This search looks for the pressure at which the lattice parameter c of H3C4S2NO (P-1) comes to 10.5210 Å, within 0.0600 Å. Each run uses r2SCAN+rVV10 in the unnamed code. Only the values 0, 1.5, 3 and 6 GPa can be sampled in the calculations.

A first run at 6 GPa yields 9.3114 Å. The value is too low at this point. We moved to 1.5 GPa, since pressure usually shortens the lattice parameters. The new value is 10.1247 Å. A linear estimate from the last two runs puts the target near −0.7 GPa. The closest setting is 0 GPa. It gives 10.5380 Å. This meets the target of 10.5210 Å within the tolerance. The search ends.

The following table gives all runs above, in the sequence in which they were made.

| pressure (GPa) | c (Å) |
|---|---|
| 6 | 9.3114 |
| 1.5 | 10.1247 |
| 0 | 10.5380 |